# Search over share of As replaced by Sb for a prescribed mean nearest-neighbour distance of ZnAlAsSe (R3m)

Target: mean nearest-neighbour distance of ZnAlAsSe (R3m) equal to 2.4524 Å, tolerance 0.0040 Å. Variable: share of As replaced by Sb. Method: LDA. Program: CP2K. Runs are available only at the following settings: 0, 33.3, 66.7 and 100 %.

Starting at 100 %, the result is 2.4868 Å.

The first run used a setting at one end of the available range and gave a value above the target. Only settings on one side remain. The next run uses 33.3 % and gives 2.4301 Å.

A straight line through the last two runs reaches the target at about 60 %. The nearest available setting is 66.7 %, which gives 2.4526 Å.

This meets the target: at 66.7 % the value is 2.4526 Å. The search used three runs.